## Pressure and the density of SrScCu10 (P6/mmm)

For SrScCu10 (P6/mmm), the pressure is sought at which the density equals 7.3 g/cm³, with a tolerance of 0.1 g/cm³. The values are obtained from calculations with PBE in VASP 6.6.1. The set of permitted settings comprises 0, 4, 8 and 16 GPa and nothing beyond these.

The starting point is 0 GPa, which gives 7.0 g/cm³. The result so far is too low. The relation that pressure raises the density determines the side on which the search continues, and the calculation at 8 GPa yields 7.5 g/cm³. Drawing a straight line through the two most recent runs gives an estimate of about 4.8 GPa. Of the available settings, 4 GPa lies nearest, and the run there gives 7.3 g/cm³. The result is therefore close enough to the target of 7.3 g/cm³, and the search ends after three runs.